Matching a wanted maximum gap near the Fermi level within point defects in crystals that contain manganese

This section looks for a maximum gap near the Fermi level of 0.7 eV, within 0.1 eV, among 8 point defects in crystals that contain manganese. We compute the maximum gap near the Fermi level of each candidate separately, with PBEsol in GPAW.

For each candidate, the distance to the site's neighbours is known from earlier work. The table collects these results.

```
candidate  crystal structure                      defect  mean distance to neighbours (Å)
MnSe                    R-3m   P-doped, cell of 28 atoms                             2.38
CsKMnH6                F-43m  Cr-doped, cell of 36 atoms                             1.70
Na6MnTe4              P6_3mc                    12.5% Sb                             2.60
RbMnF3      cubic perovskite  Cr-doped, cell of 40 atoms                             2.09
K2MnS2                  Ibam                      25% Ba                             3.36
KMnF3       cubic perovskite  Cu-doped, cell of 40 atoms                             2.12
Mn2SeS                  R-3m   P-doped, cell of 28 atoms                             2.39
MnGeO3                   R-3  Bi-doped, cell of 40 atoms                             2.29
```

Earlier results for point defects in crystals that contain manganese show that those with a larger distance to the site's neighbours mostly have a smaller maximum gap near the Fermi level. This guides the choice of candidate.

First comes K2MnS2 with 25% Ba. Its result is 0.3 eV. The result is too low. We turn to a smaller distance to the site's neighbours and choose Na6MnTe4 with 12.5% Sb (2.60 Å). It yields 0.8 eV. This is the crystal that was looked for. The search took two runs.